# Search among films that contain gallium for a crystal with a given electron affinity

Among 12 films that contain gallium, a crystal with an electron affinity of 3.752 eV, within 0.070 eV, was sought. Candidates were calculated one after another using PBEsol in Quantum ESPRESSO. For each candidate, band gap was available from earlier calculations and is shown here.

```json
[
  {"candidate": "Ga3AsP2(010)", "crystal structure": "Cm", "film": "5.8 Å", "band gap (eV)": 0.30},
  {"candidate": "Ga3SbAs2(010)", "crystal structure": "Cc", "film": "3.6 Å", "band gap (eV)": 1.50},
  {"candidate": "GaAl3N4(11-20)", "crystal structure": "P3m1", "film": "7.8 Å", "band gap (eV)": 2.40},
  {"candidate": "Al3Ga2As5(11-20)", "crystal structure": "R3m", "film": "6.0 Å", "band gap (eV)": 0.19},
  {"candidate": "Al3Ga2InN6(010)", "crystal structure": "Cm", "film": "14.4 Å", "band gap (eV)": 2.15},
  {"candidate": "ZnGaTlO4(11-20)", "crystal structure": "R3m", "film": "5.1 Å", "band gap (eV)": 0.69},
  {"candidate": "ScGaN2(001)", "crystal structure": "Fd-3m", "film": "8.7 Å", "band gap (eV)": 1.34},
  {"candidate": "AlGa2As2P(11-20)", "crystal structure": "P3m1", "film": "4.0 Å", "band gap (eV)": 1.72},
  {"candidate": "AlGaCu2O4(10-10)", "crystal structure": "P-3m1", "film": "12.6 Å", "band gap (eV)": 0.96},
  {"candidate": "ScAl2Ga3N6(10-10)", "crystal structure": "P31m", "film": "4.8 Å", "band gap (eV)": 1.74},
  {"candidate": "AlGa2AsP2(010)", "crystal structure": "Cm", "film": "5.9 Å", "band gap (eV)": 0.28},
  {"candidate": "GaIn3P4(010)", "crystal structure": "Cm", "film": "4.1 Å", "band gap (eV)": 1.93}
]
```

Among films that contain gallium, a larger band gap had mostly gone with a smaller electron affinity in earlier results, and the choice was guided by this.

The first calculation, for GaAl3N4(11-20), gave 3.313 eV.

To bring the value up toward the target, GaIn3P4(010) was taken next for its smaller band gap of 1.93 eV. The result was 3.726 eV.

This crystal was accepted as the one sought, which ended the search.